The question for this entry: which of 10 crystals that contain molybdenum has a minimum direct gap of 1.884 eV, within 0.030 eV? We calculate the minimum direct gap with G0W0@PBE in VASP 6.6.1, one candidate at a time. The crystal structures were relaxed beforehand with PBE+D3(BJ), not with the method used for these values. Below is the mean atomic mass of each candidate, known before the search starts.

```json
[
  {"candidate": "WMoO4", "structure": "Cm", "mean atomic mass (u)": 57.30},
  {"candidate": "Mo2TeSe2S", "structure": "P3m1", "mean atomic mass (u)": 84.92},
  {"candidate": "MoAsF", "structure": "R3m", "mean atomic mass (u)": 63.29},
  {"candidate": "WMoSe4", "structure": "P-6m2", "mean atomic mass (u)": 99.28},
  {"candidate": "MoSe2", "structure": "R3m", "mean atomic mass (u)": 84.63},
  {"candidate": "W3MoSe8", "structure": "Pmm2", "mean atomic mass (u)": 106.60},
  {"candidate": "WMoS4", "structure": "Pmma", "mean atomic mass (u)": 68.01},
  {"candidate": "Mo2SeS3", "structure": "P3m1", "mean atomic mass (u)": 61.18},
  {"candidate": "Mo2TeSe3", "structure": "P3m1", "mean atomic mass (u)": 92.74},
  {"candidate": "Mo2SeS3", "structure": "Pmm2", "mean atomic mass (u)": 61.18}
]
```

Earlier results tell us that for crystals that contain molybdenum, the minimum direct gap is mostly smaller when the mean atomic mass is higher. That guides the choice here. We begin with Mo2TeSe2S and obtain 1.169 eV. Below target, so we go to WMoO4, whose mean atomic mass is lower at 57.30 u. Result: 2.195 eV. Drawing a straight line through the last two points, we expect the target near a mean atomic mass of 65.67 u. So we take WMoS4 (68.01 u) and get 1.857 eV. That meets the target of 1.884 eV within the tolerance, and the search stops here.